The question here is at which biaxial strain in the (010) plane the density of YGa9In2N12 (P1) reaches 5.85 g/cm³, within 0.02 g/cm³. Calculations with PBE in the unnamed code are used to answer it. Only the settings -3, -1.5, 0, +1.5 and +3 % can be used for the calculations.

At 0 %, the first calculation gives 5.96 g/cm³. So far the result is too high. It is known that stretching a crystal usually lowers its density, and this points to +1.5 % as the next setting. That run gives 5.85 g/cm³. The value falls within the tolerance of the target, which completes the search in two runs.